Which of the 14 crystals of space group P3m1 that contain antimony has a maximum zone-centre phonon frequency without LO shift of 204.96 cm⁻¹, within 10.00 cm⁻¹, is found by calculating candidates in turn with PBE in CP2K.

For each candidate, the bulk modulus is already available from previous calculations:

| candidate | bulk modulus (GPa) |
|---|---|
| GaIn2Sb2P | 45 |
| In2SbP | 45 |
| AlIn2SbAs2 | 47 |
| InAlSb2 | 41 |
| B3BiSbAs | 93 |
| In4Sb2AsP | 43 |
| B3SbAsP | 122 |
| GaIn2Sb3 | 39 |
| Al3SbAs2 | 59 |
| GaIn2Sb2N | 48 |
| Al2SbAs | 56 |
| InBSbP | 69 |
| Al2InSbP2 | 61 |
| AlGaInSb3 | 42 |

For crystals of space group P3m1 that contain antimony, earlier results indicate that the maximum zone-centre phonon frequency without LO shift is mostly higher where the bulk modulus is higher. The choice of candidates follows this trend.

1. The first candidate is B3BiSbAs. Its maximum zone-centre phonon frequency without LO shift comes out at 641.56 cm⁻¹.
2. The value is above the target. The next candidate, GaIn2Sb3, has a lower bulk modulus of 39 GPa and yields 209.02 cm⁻¹.

This is the crystal that was looked for. The search took two runs.